Finding the thickness of a film with (110) faces at which TaC (zinc blende) reaches a wanted mean nearest-neighbour distance

Here I determine the thickness of a film with (110) faces at which TaC (zinc blende) reaches a mean nearest-neighbour distance of 2.034 Å, within 0.001 Å, by calculation with PET-MAD-S 1.6 in UPET 0.3.1. Only the following settings can be computed: 5.1, 8.5, 11.9 and 15.3 Å.

A first run at 15.3 Å yields 2.060 Å. Starting from the extreme setting gave a value that is too high, so I move inward to 11.9 Å. The result is 2.054 Å. The result improved but is not there yet, so I continue in the same direction to 8.5 Å, finding 2.045 Å. The last step went the right way but not far enough, so I go on to 5.1 Å. It gives 2.034 Å. This satisfies the tolerance, so no further run is needed.